Suppose we need Mg (hcp) with a lattice parameter a of 2.95 Å, within 0.02 Å. Which share of Mg replaced by Al achieves this? Calculations with PBEsol in VASP 6.6.1 will tell. Calculations are available only at the following settings: 0, 37.5, 62.5, 87.5 and 100 %.

At 0 %, the first result is 3.18 Å.

Our first choice was an extreme setting, and it produced a value that is too high. Only one side of the range is left to search. Running 37.5 % gives 3.03 Å.

Next, a straight line through the two latest points suggests about 57 %. The nearest available choice, 62.5 %, yields 2.96 Å.

That value lies close enough to the target of 2.95 Å, and the search stops after three runs.